On the uniaxial strain along z required for a given width of the top valence band in AgInTe2 (chalcopyrite)

This page records a search for the uniaxial strain along z that brings the width of the top valence band of AgInTe2 (chalcopyrite) to 1.21 eV (tolerance 0.01 eV), using PBEsol as implemented in the unnamed code. The available settings are limited to -3, -2.25, -1.5, -0.75 and 0 %.

At 0 %, the initial calculation yields 1.05 eV. The value from the first run, taken at an end of the range, was too low. Since the search cannot go further in that direction, it proceeds to -1.5 %, where the value is 1.13 eV. A linear estimate from the last two results places the target near -3.00 %, so the next run is made at -3 %, yielding 1.21 eV. This result is close enough to the target, within the stated tolerance, and the search ends at this point.

The following table gives all runs described above, in the order in which they were made.

| strain (%) | top valence band width (eV) |
|---|---|
| 0 | 1.05 |
| -1.5 | 1.13 |
| -3 | 1.21 |